## Finding a crystal with a target density among crystals of space group Cm

This section identifies a crystal among 12 crystals of space group Cm whose density equals 6.0 g/cm³ within 0.1 g/cm³. Each candidate is calculated in turn with SevenNet-0 in SevenNet 0.13.0.

All candidates come with a known mean atomic mass, given in the following table.

| candidate | mean atomic mass (u) |
|---|---|
| MgZnCd3O5 | 51 |
| Ti6TaVC4 | 47 |
| VCrB2 | 31 |
| AlGaInN3 | 42 |
| MoAsP | 67 |
| Ga4InSb2As3 | 86 |
| AsP2N5 | 26 |
| InNi3Sn3 | 92 |
| NaLi7O4 | 11 |
| Al2Cd3SiO8 | 39 |
| YAl2Ga2InN6 | 40 |
| Ti4Pb2ClO9F | 47 |

In earlier results for crystals of space group Cm, crystals with a higher mean atomic mass mostly show a higher density. The search relies on this trend. Our first calculation, for Al2Cd3SiO8, gives 5.6 g/cm³. The value falls short of the target. We therefore choose Ti6TaVC4, whose mean atomic mass is higher at 47 u, and obtain 6.0 g/cm³. Ti6TaVC4 gives 6.0 g/cm³, within the tolerance, so the search stops here after two runs.